The task is to find which of 9 crystals of space group P2_1/m has a band gap of 3.58 eV, within 0.10 eV. The band gap is calculated for one candidate at a time, with TPSS in VASP 6.6.1. Before these calculations, the structures were relaxed with PBE, which is not the method used for the values themselves.

What we know beforehand is the mean atomic mass of every candidate, listed here:

```json
[
  {"candidate": "Si3Ge", "mean atomic mass (u)": 39.2},
  {"candidate": "CoPdSi2", "mean atomic mass (u)": 55.4},
  {"candidate": "NbW", "mean atomic mass (u)": 138.4},
  {"candidate": "TaMoAs2", "mean atomic mass (u)": 106.7},
  {"candidate": "Si2GeN4", "mean atomic mass (u)": 26.4},
  {"candidate": "ZrHfO4", "mean atomic mass (u)": 55.6},
  {"candidate": "SnPb2S3", "mean atomic mass (u)": 104.9},
  {"candidate": "ZrSi2N4", "mean atomic mass (u)": 29.1},
  {"candidate": "NbMoAs2", "mean atomic mass (u)": 84.7}
]
```

For crystals of space group P2_1/m, earlier results indicate that the mean atomic mass and the band gap mostly move in opposite directions, with a higher mean atomic mass going with a smaller band gap. We let this guide the search.

The first candidate is Si3Ge, whose band gap comes out at 0.36 eV.

That is too low, so the next candidate should have a lower mean atomic mass: Si2GeN4, with 26.4 u, which gives 3.62 eV.

This is the crystal we were looking for, so the search ends here after two runs.